I wanted to know at which biaxial strain in the (001) plane the mean nearest-neighbour distance of Mg2ZnCdS4 (I-42m) reaches 2.411 Å, within 0.001 Å. I answered this with calculations using PBE in VASP 6.6.1. The answer has to come from runs at -2.4, -1.2, 0, +1.2 and +2.4 %, as I cannot run at any other setting.

My first run was at +2.4 %, and the result is 2.429 Å. So far the value is too high. Since stretching a crystal usually moves its atoms apart, I moved to 0 %, which gives 2.417 Å. The linear estimate from the last two runs is about -1.2 %. I used -1.2 %, the nearest setting available, and it gives 2.411 Å. The result meets the target of 2.411 Å within the tolerance, so the search ends after three runs.